The minimum direct gap of CdSe (wurtzite) should come to 1.70 eV, within 0.04 eV. The thickness of a film with (10-10) faces that achieves this is sought with HSE06@PBE in GPAW 26.7.0. These calculations used structures already relaxed with PBE. The available settings are 3.8, 7.6, 11.4 and 15.2 Å, and nothing in between can be run.

A first calculation at 11.4 Å returns 1.84 eV. The value exceeds the target. To find the direction, a second run is made at 15.2 Å. Result: 1.71 eV. Here the search ends, since the result is within the tolerance.